### Ge (P6_3/mmc): determination of the pressure that yields a specified density

The target is a density of 5.264 g/cm³ ± 0.020 g/cm³ for Ge (P6_3/mmc). The pressure is varied, and each setting is evaluated with PBE in GPAW. Of all conceivable settings, runs are possible only at 0, 1.5, 3 and 6 GPa.

Starting at 0 GPa gave 5.038 g/cm³. It is known that pressure raises the density. Because the current value is too low, 3 GPa was chosen next, and it yielded 5.266 g/cm³.

With this result inside the tolerance, the search was concluded after two runs. An exact value of 5.264 g/cm³ would be expected at approximately 2.97 GPa, by interpolation between the runs.